Question: which of 11 crystals that contain strontium has an effective electron mass of 0.374 mₑ, within 0.030 mₑ? The effective electron mass is calculated for one candidate at a time, with PBEsol in VASP.

From previous calculations, the band gap of each candidate is listed below.

| candidate | structure | band gap (eV) |
|---|---|---|
| SrCa2N2 | P-3m1 | 1.6 |
| SrZnF4 | P4/mmm | 3.9 |
| KSrIn3P4 | P-43m | 0.3 |
| Sr3Ta2O8 | R-3m | 4.1 |
| SrSc2HfO6 | Pmc2_1 | 3.8 |
| Sr6GeO8 | Fm-3m | 1.7 |
| BaSrScTaO6 | F-43m | 3.1 |
| Ba2SrP2O8 | R-3m | 5.5 |
| SrMgS2 | R-3m | 2.4 |
| SrHCl | P6_3/mmc | 3.4 |
| Sr3PbS4 | Pm-3m | 1.4 |

For crystals that contain strontium, earlier results link a larger band gap with a larger effective electron mass in most cases. Candidates are picked with this in mind. First candidate: BaSrScTaO6, with an effective electron mass of 0.538 mₑ. To bring the value down, SrMgS2 is chosen (band gap 2.4 eV, smaller). Result: 0.419 mₑ. A straight line through the last two results puts the target at a band gap of about 2.1 eV. Nearest among those left is Sr6GeO8 (1.7 eV), which gives 0.374 mₑ. This crystal fits the target, and the search ends after three runs.